This section searches 17 crystals of space group Cmmm that contain oxygen for a density of 7.87 g/cm³, with a tolerance of 0.20 g/cm³. The density is calculated for each candidate in turn, with PBE in VASP. Below, each candidate is listed with its mean atomic mass, which is known beforehand.

```
candidate     mean atomic mass (u)
NbVO4                        34.64
Zr2HfPb3O9                   75.10
GdNbO4                       52.36
TiCrO4                       27.31
TaAsO4                       53.31
TaW2O8                       61.51
W2SnO8                       55.85
NaLiBi2O6                    54.39
RhIrO4                       59.85
ZrHf3O8                      62.89
MoSe2O9                      33.16
ZrTiS2O2                     39.20
SrFe4PbO6                    51.18
ZrSiO4                       30.55
TiNbW2O8                     53.04
Ba2SrTi2SnO9                 48.05
La2YTaO7                     59.97
```

Among crystals of space group Cmmm that contain oxygen, a higher mean atomic mass has mostly gone with a higher density in earlier results, and the search uses this as a guide.

Starting with TaAsO4, the density comes out at 7.12 g/cm³.

Since the value is too low, the search turns to a higher mean atomic mass, choosing RhIrO4 (59.85 u). It gives 9.19 g/cm³.

By a linear estimate from the last two results, the target lies near a mean atomic mass of 55.68 u. The closest remaining candidate is W2SnO8 (55.85 u), which gives 7.72 g/cm³.

This crystal is the one that was looked for, so the search ends after three runs.